**Memo: which of the crystals that contain tantalum meets the wanted density of states near the Fermi level**

I am looking for a crystal among 9 crystals that contain tantalum whose density of states near the Fermi level is 0.37 states/eV per atom, give or take 0.03 states/eV per atom. Each candidate is calculated separately with r2SCAN in the unnamed plane-wave code.

The mean atomic mass of each candidate is known in advance, as listed here.

\begin{tabular}{lrr}
\hline
candidate & structure & mean atomic mass (u) \\
\hline
Ta3Pt & Pm-3n & 184 \\
TaRuGe & P4/nmm & 118 \\
TaAl2Rh & P4/mmm & 84 \\
HfTaNb2N4 & P-6m2 & 75 \\
Zr2TaSiC4 & P3m1 & 55 \\
TaPd3Rh5 & Imm2 & 113 \\
TiTaMo2 & P2/m & 105 \\
TaWMo4 & Cmmm & 125 \\
TaNbRuW & F-43m & 140 \\
\hline
\end{tabular}

Earlier results for crystals that contain tantalum show that those with a higher mean atomic mass mostly have a higher density of states near the Fermi level. I used this to guide the choice. I began with TiTaMo2. Its density of states near the Fermi level comes out as 1.07 states/eV per atom. Above the target, so next comes Zr2TaSiC4, whose mean atomic mass is lower at 55 u. It gives 0.38 states/eV per atom. This crystal meets the criterion, so I stopped after two runs.